## How we set the band gap of Si7Ge (I-42m) by changing the biaxial strain in the (001) plane

We used GPAW with PBE to work out which biaxial strain in the (001) plane gave Si7Ge (I-42m) a band gap of 0.411 eV, allowing 0.008 eV either way. Only the settings -1.5, -1, -0.5 and 0 % are admissible for the calculations.

The first run, at 0 %, gave 0.516 eV. That first run, at the outermost setting, gave a value that was too high. Nothing lay past it, so we went the other way to -0.5 %, and the result was 0.465 eV. From the last two runs, a linear estimate gave about -1.03 %. We could not run exactly there, so we took -1 % and got 0.413 eV. This was close enough to 0.411 eV, so no further runs were needed.